The aim here is to identify, among 10 crystals of space group P2, a crystal whose effective electron mass equals 0.96 mₑ within 0.09 mₑ. Candidates are calculated one after another with r2SCAN in VASP. The candidates, together with their minimum direct gaps from earlier calculations, are listed below.

```
candidate  minimum direct gap (eV)
Sc2TaNbO8                      4.2
Y2TaNbO8                       4.3
Ga8As5P3                       1.4
MgZnMo2O8                      2.7
La2TaNbO8                      4.2
Zr2HfTiO8                      3.4
ZrHf2TiO8                      3.5
SiGeSnO6                       3.6
HfSn3O8                        3.1
TaNbAl2O8                      4.0
```

For crystals of space group P2, earlier results suggest that a larger minimum direct gap usually accompanies a larger effective electron mass, and the candidates are chosen with this in mind. For TaNbAl2O8, the first candidate, the calculation yields 2.04 mₑ. Since the value exceeds the target, the next candidate should have a smaller minimum direct gap. The choice falls on HfSn3O8 (3.1 eV), which gives 0.30 mₑ. The last two results, joined by a straight line, point to a minimum direct gap of about 3.4 eV. This is best matched among the remaining candidates by Zr2HfTiO8 (3.4 eV), for which the value is 0.93 mₑ. Accordingly, this is the crystal that was looked for, and no further candidates need be examined.